Exercise: which of 11 crystals of two elements has a band gap of 2.48 eV, within 0.10 eV? The band gap is calculated one candidate at a time with optB88-vdW in Quantum ESPRESSO 7.5. These calculations start from structures relaxed with r2SCAN. The candidates and their known mean atomic masses:

| candidate | mean atomic mass (u) |
|---|---|
| InO (I4/mmm) | 65.4 |
| Ge7C (P-43m) | 65.1 |
| Al3Ru2 (I4/mmm) | 56.6 |
| AsF3 (Fm-3m) | 33.0 |
| In3Ru (P4_2/mnm) | 111.4 |
| TaGe (zinc blende) | 126.8 |
| Ga2O3 (Pbcn) | 37.5 |
| AuCl (I4_1/amd) | 116.2 |
| SbF3 (Fm-3m) | 44.7 |
| Si5Ge (P2_1/m) | 35.5 |
| SiGe (Pmma) | 50.4 |

Among crystals of two elements, a higher mean atomic mass mostly goes with a smaller band gap, according to earlier results. The search uses this rule. Start with InO. The result is 0.48 eV. This is too low, so a crystal with a lower mean atomic mass is tried next: AsF3, whose mean atomic mass is 33.0 u. It gives 2.38 eV. This is the required crystal. The search took two runs.